Adjusting biaxial strain in the (001) plane to reach a set maximum zone-centre phonon frequency without LO shift in Mg2SeS (P-4m2)

Runs with PBE in VASP 6.6.1 were made to find the biaxial strain in the (001) plane at which Mg2SeS (P-4m2) had a maximum zone-centre phonon frequency without LO shift of 304.80 cm⁻¹, within 0.70 cm⁻¹. The set of settings at which runs could be made was restricted to 0, +1.2, +2.4 and +3.6 %.

The first run, at 0 %, gave 320.32 cm⁻¹. A value that was too high came from the first run, which had used the setting at the end of the range. The search therefore continued with +2.4 % on the only side left, and this run gave 304.74 cm⁻¹.

The result lay close enough to the target of 304.80 cm⁻¹, so the search stopped here. Interpolating between the runs, exactly 304.80 cm⁻¹ would have been reached at about +2.39 %.